### Which biaxial strain in the (001) plane gives TiTa2NbC4 (Cmmm) the required in-plane stress

The task is to find the biaxial strain in the (001) plane at which the in-plane stress of TiTa2NbC4 (Cmmm) reaches 5.784 GPa, within 1.000 GPa. LDA calculations in GPAW provide the answer. The setup permits calculations at -1.6, -0.8, +0.8 and +1.6 % and at no other settings.

The first run, at −0.8 %, gives −5.876 GPa. The current result is too low, and more stretching needs more tensile stress. The search therefore tries +1.6 % next and obtains 10.719 GPa. The linear estimate from the last two runs puts the target near +0.89 %. We run the closest setting, +0.8 %, and get 5.493 GPa. This meets the target: +0.8 % gives 5.493 GPa, after three runs.